### Search over share of N replaced by C for a target gap between filled and empty levels of ScAl2Ga3N6 (Cm)

The target was a gap between filled and empty levels of 0.51 eV, within 0.20 eV, for ScAl2Ga3N6 (Cm), to be reached by choosing the share of N replaced by C. The calculations were done with r2SCAN in VASP. Runs were possible only at 0, 5.56, 8.33 and 16.67 %.

At 0 %, the first result was 3.22 eV. Starting from an extreme setting gave a value that was too high. With every remaining setting on one side, 5.56 % was tried next, and the result was 1.30 eV. A linear estimate from the last two runs put the target at about 7.8 %, so the next run was at 8.33 %, the closest setting available. It gave 1.04 eV. From the last two runs, a linear estimate placed the target near 14.0 %. The closest setting that could be used was 16.67 %, where the value was 0.00 eV. Since 8.33 % and 16.67 % are neighbouring settings and their results enclosed 0.51 eV, no further runs were possible. Neither was within the tolerance. The closest value, 0.00 eV, came from 16.67 %, and a straight line between the two results reached the target at about 12.6 %.